I looked for the biaxial strain in the (0001) plane at which CaMg2Sb2 (P-3m1) has a c-axis lattice thermal conductivity at 300 K of 4.53 W/(m K), allowing 0.07 W/(m K) either way, and used PBEsol in VASP for every run. Runs can be done at 0, +1, +2 and +3 % and at no other setting.

My first run was at +2 %. It gave 4.15 W/(m K). The result lies below the target, but one run says nothing about the direction, so I added a run at +1 %. That gave 4.55 W/(m K).

Since this lies within the tolerance, no further runs were needed. The search took two runs in total. Between the runs, an interpolation puts the exact value of 4.53 W/(m K) at about +1.05 %.